Tuning the density of MgGeP2 (I-42d) through the share of P replaced by As

The aim is to find the share of P replaced by As at which the density of MgGeP2 (I-42d) reaches 3.5 g/cm³, within 0.1 g/cm³. Calculations with LDA in CP2K are used to answer this. The choice is limited to 0, 25, 50, 75 and 100 %, because runs were possible only at these settings.

A first run at 100 % results in 4.3 g/cm³. With the first run at the limit of the range and its value too high, only the settings on the far side were left to try. 50 % came next and gave 3.7 g/cm³. A linear estimate based on the last two runs points to about 33 %. We therefore run at 25 %, the closest available setting, and obtain 3.4 g/cm³. The difference from the target is within the tolerance, and the search was complete after three runs.